Using VASP with r2SCAN, we look for the share of O replaced by S at which the lattice parameter a of CdAl2O4 (spinel) comes to 8.401 Å, to within 0.100 Å. Sampling is restricted to 0, 25, 87.5 and 100 %, with nothing in between.

The search begins at 100 %, with a result of 10.298 Å.
With the first run at a limit of the range and its value too high, the remaining choices all lie on one side. The run at 87.5 % yields 10.047 Å.
From the last two results, a straight line suggests roughly 6 %. The nearest choice is 0 %, which gives 8.385 Å.
This falls within the tolerance, so the search for 8.401 Å ends with three runs.